To pin down the strain along [010] under uniaxial stress at which SiGe4Sn5 (Cm) had a volume per atom of 28.279 Å³, within 0.020 Å³, a series of PBEsol runs was made in VASP. Only a fixed set of settings was available for the simulations: 0, +1, +2 and +3 %.

The first run, at 0 %, gave 28.017 Å³. The value so far was too low. Since stretching a crystal usually gives it more volume, the next run used +1 %, which gave 28.142 Å³. A straight line through the last two runs reached the target at about +2.1 %. The nearest available setting was +2 %, which gave 28.272 Å³. With that, the target of 28.279 Å³ was met, and the search stopped.